Screening crystals of four elements for a target effective hole mass

The task is to find, among 15 crystals of four elements, a crystal whose effective hole mass is 0.97 mₑ to within 0.04 mₑ. Each candidate is calculated separately using SIESTA with LDA. The crystal structures used here had already been relaxed with rev-vdW-DF2 before I ran these calculations.

For each candidate, the band gap from earlier calculations is listed below.

```
candidate   structure  band gap (eV)
HfSn2Se4S2       P3m1          0.305
AlB3PN3          Imm2          1.038
GeBiSbSe4         R3m          0.305
MnGeP2Se6          C2          0.500
Ge3SnTeSe3         Pm          0.472
AlB3P2N2         P3m1          0.624
WMoTe2S2         P3m1          0.447
Ge4TeSe2S          Pm          0.512
Ge4TeSeS2          Pm          0.628
W3MoTe4Se4         Pm          0.831
ScGe2SbTe5       P3m1          0.398
GeBiSbTe4         R3m          0.324
ScGe2SbSe5       P3m1          0.650
GaB5P3N3        P-6m2          0.587
TaPb2BiO6        Pmm2          1.242
```

Among crystals of four elements, earlier results show that a larger band gap mostly goes with a larger effective hole mass. I let this guide which candidate to try. I started with HfSn2Se4S2. Its effective hole mass comes out as 0.27 mₑ. The value is too low. So the next pick is W3MoTe4Se4, whose band gap is larger, at 0.831 eV. It gives 1.23 mₑ. Drawing a straight line through the two latest results suggests a band gap of roughly 0.689 eV. The closest remaining crystal is ScGe2SbSe5, at 0.650 eV, which yields 0.73 mₑ. The search ends here without a match. Going by my results and the rule that guided the search, the wanted crystal should have a band gap from 0.650 eV to 0.831 eV. None of the untried candidates lies in that interval. The nearest I came was 0.73 mₑ, for ScGe2SbSe5.